Our aim is a volume per atom of 11.962 Å³ for BaSr2Ti3O9 (Cmmm), within 0.030 Å³. The setting to vary is the biaxial strain in the (001) plane, and each run is a PBEsol calculation in GPAW. Runs can be done at -1, 0, +1 and +2 %, but not at any setting in between or beyond.

A first calculation at 0 % yields 12.111 Å³. The value we have is too high, and we know that stretching a crystal usually gives it more volume. That points us to -1 %. This run gives 11.947 Å³. This lies within the tolerance, and we stop here after two runs. If we interpolate between the runs, the value of exactly 11.962 Å³ falls at about -0.91 %.